Among 14 films that contain aluminium, I searched for one with an electron affinity within 0.05 eV of 4.81 eV, calculating the candidates one at a time with PBEsol in GPAW 26.7.0. For the structures I relied on a prior relaxation with PBE.

Earlier calculations give the band gap of all candidates, as listed below.

```
candidate          crystal structure                    film  band gap (eV)
AlGa2As2P(010)                  Imm2                   6.0 Å          0.286
Al3SbAs2(11-20)                 P3m1                   8.3 Å          0.893
AlGa2P3(11-20)                  P3m1                   5.8 Å          0.478
Al6Sb2AsP3(100)                   C2                  18.4 Å          0.704
AlGaInP3(11-20)                 P3m1                   6.0 Å          0.630
Al10Ga5As9P6(100)                  –  10 Å, P at the surface          0.788
Al4GaAs5(100)                   Imm2                   6.1 Å          0.297
AlGaAsN(11-20)                  P3m1                   7.1 Å          0.851
Al2SbAs(11-20)                   R3m                  10.6 Å          0.531
Al4SiC2(11-20)                     –  7 Å, Si at the surface          0.285
AlGaBiSb(11-20)                  R3m                   9.0 Å          0.575
AlInSbAs(11-20)                  R3m                   4.4 Å          1.442
AlSb(110)                zinc blende                  17.6 Å          0.670
GaAl3N4(11-20)                  P3m1                   6.3 Å          2.448
```

I relied on a trend seen in earlier results for films that contain aluminium: where the band gap is larger, the electron affinity mostly falls.

My first calculation was for Al10Ga5As9P6(100). The result is 4.56 eV. The result lies below the target, so the next candidate was AlGa2P3(11-20), with a smaller band gap of 0.478 eV. Its result is 5.09 eV. A straight line through the last two results puts the target at a band gap of about 0.642 eV. Of the remaining candidates, AlGaInP3(11-20) comes closest (0.630 eV), and it gives 4.84 eV. This crystal is the one I was looking for.